**Selecting from crystals of three elements on the basis of mean nearest-neighbour distance**

From a pool of 11 crystals of three elements, one candidate at a time is calculated with r2SCAN in GPAW 26.7.0, with the goal of finding a mean nearest-neighbour distance of 2.06 Å to within 0.02 Å. The table below lists the previously known mean atomic mass of each candidate.

| candidate | mean atomic mass (u) |
|---|---|
| ScGaCu2 (Heusler) | 60.4 |
| V2WN3 (P-62c) | 54.6 |
| AlMoN2 (P-3m1) | 37.7 |
| TiAlAs (Fdd2) | 49.9 |
| Zr3HfO8 (P-4m2) | 48.3 |
| CaCo2Se4 (spinel) | 67.7 |
| CaAl2C2 (P-3m1) | 23.6 |
| Cr2SbTe (P-6m2) | 88.3 |
| Nb3Al3C5 (P6_3/mmc) | 38.2 |
| AlMo4C3 (P6_3/mmc) | 55.9 |
| B3PN2 (Imm2) | 15.2 |

Earlier results for crystals of three elements indicate that those with a higher mean atomic mass mostly also have a larger mean nearest-neighbour distance, and this trend guides the choice of candidates. We begin with CaCo2Se4, for which the mean nearest-neighbour distance is 2.49 Å. With the value too high, a lower mean atomic mass is sought, and Nb3Al3C5 (38.2 u) is selected. It returns 2.09 Å. The last two results, joined by a straight line, point to a mean atomic mass of about 36.0 u. Among the candidates left, AlMoN2 is nearest, with 37.7 u, and gives 2.06 Å. Agreement with 2.06 Å is achieved within the tolerance, identifying this crystal as the one sought.